# Tuning the volume per atom of RbKMn2F6 (Fm-3m) by biaxial strain in the (001) plane

The aim is to find the biaxial strain in the (001) plane that brings the volume per atom of RbKMn2F6 (Fm-3m) to 15.56 Å³, to within 0.02 Å³. Calculations use CHGNet 0.3.0+D3(BJ) in the chgnet package. We can run at 0, +0.75, +1.5 and +2.25 % only.

First, at +1.5 %: 15.73 Å³.

It is known that stretching a crystal usually gives it more volume. As the current value is too high, the search moves to 0 % and obtains 15.41 Å³.

From a straight line through the two latest results, the target should lie near +0.70 %. The closest setting, +0.75 %, gives 15.57 Å³.

That is close enough to the target of 15.56 Å³, and the search stops here.